Problem: at which strain along the line at right angles to a shortest lattice vector under uniaxial stress does the electron affinity of WMoS4 (single layer) reach 4.23 eV, within 0.01 eV? Calculations with PBE in the unnamed plane-wave code answer this. The set of settings for which results can be obtained is limited to -1.5, -0.75, 0, +0.75 and +1.5 %.

A first calculation at 0 % returns 4.14 eV. Too low, direction unknown. Second run at −0.75 %: 4.09 eV.

The linear estimate from the last two runs is about +1.35 %. The next run is at the nearest setting, +1.5 %, and gives 4.23 eV. The result lies within the tolerance, and the search stops here, after three runs.